Question: at which biaxial strain in its plane does the minimum direct gap of Sb2Te2S (single layer) reach 1.04 eV, within 0.01 eV? Calculations with r2SCAN in VASP are used to answer it. Runs are available only at -2.4, -1.2, 0, +1.2 and +2.4 %.

Starting at -2.4 % yields 1.23 eV. Run one was made at the end of the range and returned too high a value. That leaves settings on one side only. -1.2 % comes next and gives 1.19 eV. The next setting comes from a straight line through the last two runs, which hits the target at roughly +3.3 %. Nearest available is +2.4 %, with 1.04 eV. That is within tolerance of the target, so the search stops here.

Each run discussed so far appears in the following table, listed in the order it was made.

| strain (%) | minimum direct gap (eV) |
|---|---|
| -2.4 | 1.23 |
| -1.2 | 1.19 |
| 2.4 | 1.04 |